Screening of films that contain sodium for a target ionisation energy

From 13 films that contain sodium, a crystal with an ionisation energy of 6.4 eV, within 0.1 eV, was sought. Each candidate was calculated individually with PBEsol in VASP. The table below gives the band gap for each candidate, as obtained in previous calculations.

| candidate | crystal structure | film | band gap (eV) |
|---|---|---|---|
| NaLaO2(001) | I4_1/amd | 14.2 Å | 2.136 |
| Na2ZnSnO4(010) | C2/m | 7.9 Å | 0.644 |
| NaYS2(11-20) | R-3m | 5.9 Å | 1.632 |
| Na3Ag2Cl5(010) | Immm | 11.0 Å | 2.046 |
| NaLiCl2(11-20) | R-3m | 9.4 Å | 4.658 |
| NaInTeSe(100) | C2/m | 4.0 Å | 2.119 |
| Na2CdSnTe4(100) | I-42m | 12.3 Å | 0.800 |
| NaReO4(001) | I4_1/a | 11.5 Å | 3.445 |
| NaYbS2(11-20) | R-3m | 3.9 Å | 3.086 |
| Na4TlBrCl4(11-20) | R-3m | 4.1 Å | 4.210 |
| NaSbTeSe(11-20) | R3m | 10.6 Å | 0.811 |
| NaPF6(001) | Fm-3m | 3.9 Å | 7.170 |
| NaLiGa2Te4(100) | I-4 | 6.8 Å | 1.354 |

Earlier results for films that contain sodium had shown a tendency for those with a larger band gap to have a higher ionisation energy as well, and the search made use of this.

For NaSbTeSe(11-20), the first crystal calculated, the result was 4.6 eV. The result was too low, so a crystal with a larger band gap was chosen next: NaYbS2(11-20), with a band gap of 3.086 eV. It gave 5.8 eV. The straight line through the previous two results reached the target at a band gap of about 4.224 eV. Among those left, Na4TlBrCl4(11-20) was nearest, at 4.210 eV, and its result was 6.3 eV. With this result, the crystal that was looked for had been found.